Finding the biaxial strain in the (0001) plane that gives TaSe2 (R-3m) the density we want

Our goal here is a density of 8.214 g/cm³ for TaSe2 (R-3m), within 0.020 g/cm³. We vary the biaxial strain in the (0001) plane and calculate each setting with rev-vdW-DF2 in Quantum ESPRESSO. Here the calculations cover -1.6, -0.8, 0, +0.8 and +1.6 % and no other settings.

Running first at 0 %, we get 8.411 g/cm³. Right now we are too high. Here the physics helps: stretching a crystal usually lowers its density. That points us to +0.8 %, which gives 8.307 g/cm³. Fitting a straight line to the last two results, we land at roughly +1.52 %. The closest setting is +1.6 %, and there we get 8.207 g/cm³. We now hit 8.214 g/cm³ within the tolerance, which finishes the search after three runs.